## Finding the isotropic strain that sets the pressure of MgB2 (P6/mmm)

Which isotropic strain gives MgB2 (P6/mmm) a pressure of −1.8 GPa, within 0.8 GPa? Runs with PBE in the unnamed code are used to find it. Runs are available only at -3, -2.5, -2, -1.5, -1, -0.5, +0.5, +1, +1.5, +2, +2.5 and +3 %.

Run one is at −2 % and gives 10.3 GPa. The last result was too high. The next setting was chosen on the side indicated by a known effect. That effect is that compressing the lattice raises the pressure. With +0.5 %, the value is −2.2 GPa.

This is within the tolerance of the target, so the search stops. Between the runs, interpolation gives about +0.420 % for exactly −1.8 GPa.